## Which biaxial strain in the (111) plane gives CsRbPtI6 (F-43m) the wanted density

The aim is to find the biaxial strain in the (111) plane at which CsRbPtI6 (F-43m) has a density of 5.13 g/cm³, to within 0.01 g/cm³. Calculations use CHGNet 0.3.0 in the chgnet package. Only the settings -2.4, -1.6, -0.8 and 0 % can be computed, and the search is restricted to them.

At 0 %, the first result is 5.02 g/cm³. So far the result is too low. It is known that stretching a crystal usually lowers its density. This points to -0.8 % as the next setting, which yields 5.06 g/cm³. Drawing a straight line through the last two points gives about -2.20 %. The nearest setting we can use, -2.4 %, yields 5.13 g/cm³. This is within the tolerance, so the search stops here.